At which share of P replaced by As does the formation energy of Al2Ga2P3N (Cm) come to -0.4972 eV/atom, within 0.0060 eV/atom? The question is addressed by calculations with PBE, carried out in VASP. Because the runs were restricted to 0, 33.3, 66.7, 83.3 and 100 %, intermediate settings are not considered here.

At 83.3 %, the initial calculation yields -0.4181 eV/atom. Too high a value after one run leaves the direction open, so 33.3 % is tried next and gives -0.4931 eV/atom. The result is close enough to the target value of -0.4972 eV/atom, so the search ends after two runs.